### Searching over the biaxial strain in the (0001) plane for a target density in MgCO3 (R-3c)

We look for the biaxial strain in the (0001) plane that brings the density of MgCO3 (R-3c) to 2.836 g/cm³, with a tolerance of 0.005 g/cm³, using PBE calculations in VASP 6.6.1. Calculations are possible at 0, +1, +2 and +3 %, but not at any setting in between.

The first run, at 0 %, gives 2.912 g/cm³.
Our value is too high. It is known that stretching a crystal usually lowers its density, so the search continues with +2 %. This gives 2.839 g/cm³.
This is within the tolerance, so the search stops here.